BaPdF4 (I4/mcm): the biaxial strain in the (110) plane is sought at which the mean nearest-neighbour distance equals 2.1204 Å within 0.0007 Å. Runs use PBE in VASP. Runs are available only at -2.25, -1.5, -0.75 and 0 %.

The search begins at -2.25 %, with a result of 2.1057 Å. The result so far is too low, and stretching a crystal usually moves its atoms apart. This points to -0.75 %, which gives 2.1151 Å.

The last two runs, joined by a straight line, put the target near +0.10 %. The run at 0 %, the closest setting available, gives 2.1200 Å. The target is 2.1204 Å, and this result is within tolerance. The search ends after three runs.